The strain along [110] under uniaxial stress at which PtW (P4/mmm) reaches a given density

Search for the strain along [110] under uniaxial stress that brings the density of PtW (P4/mmm) to 20.358 g/cm³, within 0.008 g/cm³. The values are calculated with PBE in GPAW. Runs can be made only at -4.5, -3, -1.5 and 0 %. Settings in between cannot be run.

First run: 0 %, giving 20.223 g/cm³.

Because stretching a crystal usually lowers its density and the current value is too low, the next setting to try is -3 %. This yields 20.338 g/cm³.

Go further in the same direction. At -4.5 %, the result is 20.379 g/cm³.

No setting meets the tolerance. -4.5 % and -3 % are neighbouring settings. The target 20.358 g/cm³ lies between their results, but neither result is close enough. The closer one is -3 %, with 20.338 g/cm³. A straight line between the two results reaches the target at about -3.7 %.